**Screening crystals of space group Fm-3m by density of states near the Fermi level**

The search covers 10 crystals of space group Fm-3m. The goal is a density of states near the Fermi level within 0.03 states/eV per atom of 0.46 states/eV per atom, computed with optB86b-vdW in VASP 6.6.1 for one candidate after another.

The mean atomic mass of each candidate is known in advance and given below.

```
candidate  mean atomic mass (u)
TiCu7                      61.6
AlRu7                      91.8
TiPd7                      99.1
Ba2TiRuO6                  52.0
Ba2RuBO6                   48.3
Ba2RuSnO6                  59.0
Ba2AlRuO6                  49.9
AlRh7                      93.4
AlIr7                     171.6
TiRh7                      96.0
```

In earlier results on crystals of space group Fm-3m, the density of states near the Fermi level was mostly higher for those with a higher mean atomic mass. This trend guides the choice. The search starts with Ba2AlRuO6, which yields 0.25 states/eV per atom. Since the value falls short of the target, we pick TiCu7, with a higher mean atomic mass of 61.6 u. Its result is 0.74 states/eV per atom. Drawing a straight line through the last two points gives a mean atomic mass of about 54.9 u for the target. Ba2TiRuO6, with 52.0 u, is the nearest remaining candidate and gives 0.27 states/eV per atom. The last two results, joined by a straight line, point to a mean atomic mass of roughly 55.9 u. Among those left, Ba2RuSnO6 is closest at 59.0 u, and its result is 0.47 states/eV per atom. This crystal is the match, and the search concludes.